This section determines, by calculation with MACE-MPA-0 in MACE 0.3.16, the pressure that gives KBr (rock salt) a mean nearest-neighbour distance of 3.260 Å to within 0.010 Å. At settings other than 0, 1, 2 and 3 GPa, no runs could be done.

Starting at 0 GPa, one obtains 3.347 Å.

The current result is too high, and pressure usually brings the atoms closer together. This fixes the side on which the next setting is chosen. At 2 GPa the calculation gives 3.230 Å.

Between 0 GPa and 2 GPa the result passes the target. A run at the intermediate setting 1 GPa gives 3.283 Å.

Of the two neighbouring settings 1 GPa and 2 GPa, whose results bracket the target of 3.260 Å, neither lies within the tolerance. The best available value is 3.283 Å, obtained at 1 GPa. A linear interpolation places the target at about 1.4 GPa.